# Searching crystals that contain niobium for a target Debye temperature

The aim is to find, among 11 crystals that contain niobium, a crystal with a Debye temperature of 740.06 K, accepted within 20.00 K. Each candidate is calculated separately with r2SCAN, using the unnamed code.

The candidates are listed below together with their mean atomic mass, which does not need to be calculated.

```
candidate          mean atomic mass (u)
TiNb2C3 (P-3m1)                      45
NbAlC2 (P-6m2)                       36
Nb4Si2CN (P-3m1)                     57
Hf2NbCN2 (P-3m1)                     82
NbMoCN (P3m1)                        54
TaNbN2 (Pc)                          75
Nb2Si (CdI2 type)                    71
NbWSi4 (C2/m)                        65
TaNbRuW (F-43m)                     140
TaNbGe (P3m1)                       115
TaNbN (P4/nmm)                       96
```

The choice of candidates is guided by earlier results for crystals that contain niobium: there, a higher mean atomic mass mostly comes with a lower Debye temperature. Starting with TaNbN, the calculated Debye temperature is 433.34 K. To bring the value up, the next candidate should have a lower mean atomic mass. The choice is TiNb2C3, at 45 u, which gives 820.78 K. The last two results, joined by a straight line, meet the target at a mean atomic mass of about 56 u. Of the remaining crystals, Nb4Si2CN (57 u) is closest. It gives 534.15 K. By a straight line through the two latest results, the target lies near a mean atomic mass of 48 u. So next is NbMoCN, at 54 u: 731.40 K. That meets the target of 740.06 K within the tolerance, and the search stops after four runs.